## Biaxial strain in the (100) plane and the volume per atom of Al2SiO5 (Pnma)

The aim was to find the biaxial strain in the (100) plane at which the volume per atom of Al2SiO5 (Pnma) reached 10.575 Å³, within 0.030 Å³. Each run was a SevenNet-0 calculation in SevenNet. Runs were possible only at -3, -1.5, 0, +1.5 and +3 %.

The first run, at 0 %, gave 10.713 Å³. At this point the result was too high. It is known that stretching a crystal usually gives it more volume, so the search moved to -1.5 %. This gave 10.561 Å³. That value was close enough to 10.575 Å³, and the search stopped there, having taken two runs. An interpolation between the results placed exactly 10.575 Å³ at about -1.36 %.